The question is which of 11 point defects in crystals that contain carbon reaches a change in volume per atom of 0.86 %, within 0.10 %. I compute the candidates one by one with PBE in VASP 6.6.1.

The distance to the site's neighbours of each candidate is known from earlier calculations and is listed below.

```
candidate,crystal structure,defect,mean distance to neighbours (Å)
HfC,I4/mmm,"P-doped, −0.8% biaxial strain in the (001) plane, cell of 32 atoms",2.44
NbSi3C4,P3m1,"B-doped, cell of 32 atoms",1.99
SiSnC2,P3m1,12.5% B,1.86
Nb2CN,P3m1,16.7% Ta,2.22
Hf4C3N,Pm-3m,"P-doped, cell of 32 atoms",2.45
Zr6CN3,R3,"O-doped, cell of 30 atoms",2.33
Si3SnC4,P-43m,"B-doped, cell of 32 atoms",2.04
VWC2,Pmm2,25% B,2.19
Ta2Si3C5,R3m,"N-doped, cell of 30 atoms",1.99
MgCO3,R-3c,"Cd-doped, cell of 40 atoms",2.30
Zr4C3N,R-3m,8.33% B,2.37
```

Earlier results for point defects in crystals that contain carbon show that those with a larger distance to the site's neighbours mostly have a larger change in volume per atom. I used this to choose among the candidates.

Starting with Cd-doped MgCO3, I obtain a change in volume per atom of 3.23 %.

That is too high, so I take a crystal with a smaller distance to the site's neighbours next: B-doped NbSi3C4, with 1.99 Å. It gives 0.93 %.

So this crystal is the one I was looking for, found after two runs.